**A search over share of Si replaced by Ge for a chosen lattice parameter a of MoSi2 (P6_222)**

The aim was to find the share of Si replaced by Ge at which the lattice parameter a of MoSi2 (P6_222) reached 4.722 Å, within 0.009 Å. This was done with MACE-MPA-0 calculations in MACE 0.3.16. Runs were possible at 0, 33.3, 50, 83.3 and 100 % and at no intermediate or further settings.

The first run, at 100 %, gave 4.823 Å.

At the outermost setting the value was too high. This left the settings on one side only, and of these 83.3 % was taken next. It gave 4.789 Å.

Drawing a straight line through the last two results placed the target near 50 %. The closest setting available was 50 %, and it gave 4.719 Å.

This was within the tolerance, and the search ended there.

The complete sequence of runs is summarised in the table that follows.

| share replaced (%) | a (Å) |
|---|---|
| 100 | 4.823 |
| 83.3 | 4.789 |
| 50 | 4.719 |